I searched for the biaxial strain in the (001) plane at which the calculated volume per atom of Cu3Ag (Cu3Au type) equals 13.38 Å³ within 0.01 Å³. All runs used PET-OMat-S in UPET. Only a fixed set of settings could be run, namely -2, -1, 0, +1 and +2 %.

My first calculation was made at −2 % and gave 13.15 Å³. The last result was too low, and because stretching a crystal usually gives it more volume, the following run used 0 %. It returned 13.31 Å³. A straight line through the last two runs reaches the target at about +0.9 %. The nearest available setting is +1 %, and it gave 13.38 Å³. With this value inside the tolerance, I ended the search, having made three runs.